Among 9 crystals that contain scandium, a crystal with a band gap of 1.007 eV within 0.100 eV is sought. The candidates are calculated one after another with PBEsol in the unnamed plane-wave code. Values of the mean nearest-neighbour distance are available from earlier calculations for all candidates and are collected in the table below.

```
candidate              mean nearest-neighbour distance (Å)
ScGa3O6 (Cm)                                         1.921
Sc2PSe (R-3m)                                        2.625
ScOs2 (P6_3/mmc)                                     2.681
ScIn4BAs5N (P3m1)                                    2.361
Sc4GaInN6 (Pm)                                       2.197
ScPtSb (half-Heusler)                                2.733
La5ScO9 (Cm)                                         2.251
ScNbSn2O6 (P4/mmm)                                   2.126
Sc2AlInN4 (Cm)                                       2.153
```

For crystals that contain scandium, it is known from earlier results that the band gap is mostly smaller where the mean nearest-neighbour distance is larger. This relation served as a guide in the search. A value of 0.000 eV is found for the first candidate, Sc2PSe. The result lies below the target. Accordingly, ScIn4BAs5N, whose mean nearest-neighbour distance of 2.361 Å is smaller, is calculated next and gives 0.000 eV. This result is too low, so a crystal with a smaller mean nearest-neighbour distance is taken next: Sc2AlInN4, with a mean nearest-neighbour distance of 2.153 Å. It gives 1.263 eV. A linear estimate from the two most recent results suggests a mean nearest-neighbour distance of roughly 2.195 Å. The closest candidate left is Sc4GaInN6, at 2.197 Å, which yields 0.997 eV. With 0.997 eV, Sc4GaInN6 meets the target, after four runs in total.